Using MACE-MPA-0 in MACE 0.3.16, we look for the biaxial strain in the (001) plane that brings the volume per atom of ZrTiCu2 (P4mm) to 16.15 Å³, within 0.01 Å³. Keep in mind that the settings are fixed in advance. Only -0.5, 0, +0.5 and +1 % can be used.

The first run, at 0 %, gives 16.09 Å³. At this point the value is too low. It is known that stretching a crystal usually gives it more volume, so the search moves to +0.5 %. The result there is 16.12 Å³. A straight line through the last two runs reaches the target at about +1.00 %. The nearest available setting is +1 %, which gives 16.15 Å³. This meets the tolerance, and the search finishes.